Using MACE-MPA-0 in MACE, we calculate the Debye temperature of 11 crystals that contain iron one at a time until we find one that reaches 415 K within 8 K. As a guide, the following table gives the known mean atomic mass of each candidate.

```
candidate          mean atomic mass (u)
Fe2Mo2N (P4/mmm)                  63.52
FeCo2Ni2 (C2/m)                   58.22
AlFePdRh (Pmmm)                   73.04
Mn2FeCo5 (I4/mmm)                 57.55
Mn3FeGe4 (R3)                     63.90
MnFe2CoB2 (Fmm2)                  41.20
SrScFe4Ge4 (C2/m)                 64.65
TaFeO4 (P2_1/c)                   50.13
FeCo2Pd (P2_1/m)                  70.03
FePd3 (C2/m)                      93.78
V2Ga2Fe3Co (R3m)                  58.47
```

Among crystals that contain iron, a higher mean atomic mass has mostly gone together with a lower Debye temperature in earlier results. We use this trend to decide which candidate to try next.

The first candidate is FeCo2Ni2, and the calculation gives a Debye temperature of 474 K. This is too high, so a crystal with a higher mean atomic mass is chosen next: SrScFe4Ge4, with a mean atomic mass of 64.65 u. It gives 320 K. The straight line through the two most recent results reaches the target at a mean atomic mass of about 60.68 u. Choosing the nearest remaining crystal, V2Ga2Fe3Co with 58.47 u, we find 491 K. A linear estimate from the last two results places the target near a mean atomic mass of 61.22 u. Among those left, Fe2Mo2N comes closest with 63.52 u, and the calculation gives 463 K. As the last result is too high, we pick Mn3FeGe4, whose mean atomic mass of 63.90 u is higher, and find 417 K. Since this is within the tolerance of the target, this crystal is the one we were looking for.